A Debye temperature of 409.6 K, within 5.0 K, is wanted from one of 9 crystals of space group P2 that contain oxygen. Calculations with SevenNet-l3i5 in SevenNet test the candidates one after another. We already know the volumes per atom from earlier calculations. They are:

```
candidate,volume per atom (Å³)
CrCo2WO8,9.85
LuTa2InO8,12.62
Li6SbAsO8,9.30
SiGeSnPbO8,10.94
LaYNb2O8,13.39
ScTa2AlO8,11.16
Li6BiAsO8,9.76
LuScTa2O8,12.34
LuYTa2O8,12.65
```

Among crystals of space group P2 that contain oxygen, those with a larger volume per atom mostly have a lower Debye temperature, according to earlier results. The search follows this.

1. We start with SiGeSnPbO8, which gives 487.4 K.
2. The result exceeds the target, so a larger volume per atom is needed. LuScTa2O8 has 12.34 Å³ and gives 408.1 K.

This is the crystal we looked for.